This protocol describes a search for the pressure at which the lattice parameter c of PtIr5W6 (Pmm2) equals 4.843 Å within 0.002 Å. All runs use PBE in CP2K. For this question, only the settings 0, 2.5, 5 and 10 GPa are open to us in the runs.

The starting point is 0 GPa, with a result of 4.868 Å. Known from physics: pressure usually shortens the lattice parameters. With the current value too high, the search moves to 5 GPa and obtains 4.843 Å. Since this value is within the tolerance, we stop here, after two runs.